### Selecting a crystal with a prescribed electron affinity from films with (010) faces

Which of 14 films with (010) faces has an electron affinity of 2.76 eV, within 0.10 eV? The electron affinity is calculated with HSE06 in VASP for one candidate at a time. The crystal structures used in these calculations had previously been relaxed with PBEsol. Earlier calculations give the band gap of each candidate, listed in the following table.

```
candidate        crystal structure                     film  band gap (eV)
KNa2Cl3(010)                  Immm                   14.8 Å           6.24
Ge3TeSeS(010)                   Cm                    5.9 Å           0.86
Zn2NCl(010)                 Pna2_1                   10.9 Å           3.41
La2ScInO6(010)              P2_1/c                    8.5 Å           4.06
V2O5(010)                     Pmmn                   11.5 Å           2.58
AlBN2(010)                  Pmc2_1                   15.0 Å           3.13
TiGeO4(010)                   Cmmm                    9.6 Å           2.31
HfTiO4(010)                 P2_1/m                    5.8 Å           5.86
SiGe3(010)                    Imm2         19.6 Å, H-capped           0.90
NaBS2(010)                  P2_1/c                    8.2 Å           3.26
Sb4Te5Se(010)                 C2/m                    8.5 Å           1.09
V2SeO4(010)                      –  12 Å, Se at the surface           1.57
CaMgSi(010)                   Pnma                   11.0 Å           0.54
Al3InBi3As(010)                 Cm                    8.9 Å           1.09
```

Among films with (010) faces, a larger band gap mostly goes with a smaller value of electron affinity, according to earlier results. The search makes use of this.

The calculation for V2SeO4(010), taken first, yields 5.13 eV. This result is too high, so the next candidate has a larger band gap: HfTiO4(010), with 5.86 eV. It gives 2.82 eV. The search ends with HfTiO4(010), whose value of 2.82 eV meets the target after two runs.